We sought the biaxial strain in the (001) plane at which the volume per atom of Al4Te3Se3 (P2/m) reached 24.40 Å³ to within 0.03 Å³, using PBE+D3(BJ) calculations in VASP 6.6.1. Only the settings -1, -0.5, 0, +0.5 and +1 % were accessible to the calculations.

The first run, at +0.5 %, gave 24.23 Å³. Because stretching a crystal usually gives it more volume, and the value so far was too low, we moved to +1 %. It gave 24.40 Å³. That result lay close enough to the target of 24.40 Å³, so no further runs were made.